Sought: the pressure that brings the band gap of LiZnAs (half-Heusler) to 1.369 eV, within 0.010 eV. Each run uses G0W0@PBE in VASP. Geometries come from a prior relaxation with PBEsol. Runs are restricted to 0, 4, 8, 12 and 16 GPa, and the search is confined to these settings.

A first run at 0 GPa yields 1.427 eV. The opening run, at the extreme setting, gave a value above the target. That leaves settings on a single side, and 4 GPa came next, with a result of 1.390 eV. The last two runs, joined by a straight line, point to about 6.3 GPa. At 8 GPa, the nearest available setting, the result is 1.330 eV. The search ends without a match. The target of 1.369 eV lies between the results for 4 GPa and 8 GPa, which are adjacent settings, yet both miss the tolerance. Of the two, 4 GPa comes closest with 1.390 eV. Linear interpolation puts the target near 5.4 GPa.